Out of 10 crystals that contain calcium, I want one whose minimum direct gap comes to 1.298 eV within 0.200 eV. The calculations use LDA in Quantum ESPRESSO, and I do them for one candidate at a time. The candidates and their formation energies, taken from earlier calculations, are listed below.

| candidate | structure | formation energy (eV/atom) |
|---|---|---|
| SrCaHf2O6 | Imm2 | −3.771 |
| CaAu2Se4 | I4_1/a | −0.613 |
| CaCdSn2O4 | Pm | −1.804 |
| SrCaTi2O6 | P4/mmm | −3.533 |
| CaMg4O5 | Immm | −3.064 |
| CaO | rock salt | −3.370 |
| CaHfS3 | P3m1 | −1.757 |
| Ca4SiIBr3 | P-43m | −1.360 |
| CaHfO2F2 | R3m | −3.906 |
| Ba4CaSn5O15 | P4/mmm | −2.519 |

Earlier results for crystals that contain calcium show that those with a higher formation energy mostly have a smaller minimum direct gap. This relation guides the choice among the candidates.

1. Starting with CaAu2Se4, I obtain a minimum direct gap of 0.416 eV.
2. Since the result is below the target, I picked a crystal with a lower formation energy: Ca4SiIBr3, at −1.360 eV/atom. It gives 0.379 eV.
3. The rule of thumb fails for Ca4SiIBr3, whose result is further from the target. I note that formation energy is not decisive and go on. Since the result is below the target, I picked a crystal with a lower formation energy: CaHfS3, at −1.757 eV/atom. It gives 1.392 eV.

This crystal meets the criterion, so I stopped after three runs.